For BN (wurtzite), the band gap should be 4.951 eV, within 0.007 eV. Which shear strain between [1-100] and [11-20] gives this? PBEsol calculations in Quantum ESPRESSO 7.5 are used to find out. Runs are possible only at 0, +1.12, +2.25 and +3.38 %.

The calculation at +2.25 % comes first. It gives 4.856 eV. The result is too low. To find which way to go, the next run is at 0 %. It gives 4.950 eV. This is within the tolerance of the target value. We stop here after two runs.